## Effect of pressure on the lattice parameter c of Zr2I3Br3 (Pm), with a target value in view

At which pressure does the lattice parameter c of Zr2I3Br3 (Pm) reach 6.826 Å, within 0.010 Å? I answer this with PBE+D3(BJ) calculations in VASP. Runs are available at 0, 0.5, 1 and 1.5 GPa and at no other settings.

My first run is at 0 GPa. It gives 7.077 Å. So far the result is too high. Because pressure usually shortens the lattice parameters, the next run used 0.5 GPa. It gives 6.962 Å. Drawing a straight line through the last two results puts the target near 1.09 GPa. At 1 GPa, the nearest setting, I obtain 6.886 Å. Fitting a straight line to the last two runs, I expect the target near 1.39 GPa. The run at 1.5 GPa, the nearest option, gives 6.823 Å. This result lies within the tolerance of the target, and I stop after four runs.

Table of runs, in order of execution:

| pressure (GPa) | c (Å) |
|---|---|
| 0 | 7.077 |
| 0.5 | 6.962 |
| 1 | 6.886 |
| 1.5 | 6.823 |